For GaInSbN (Pmc2_1) we ask which strain along [001] under uniaxial stress gives a density of 6.202 g/cm³ within 0.005 g/cm³. The answer comes from a series of r2SCAN calculations carried out in VASP. We can only run the calculation at the following settings: -2, -1, 0, +1 and +2 %.

The starting run at -1 % comes out at 6.273 g/cm³. The current value is too high, and since stretching a crystal usually lowers its density, we choose +1 % for the next run. It yields 6.226 g/cm³.

A linear estimate from the last two runs puts the target near +2.0 %. We run at +2 %, the closest available setting, and get 6.200 g/cm³. That is within the tolerance, and the search ends here.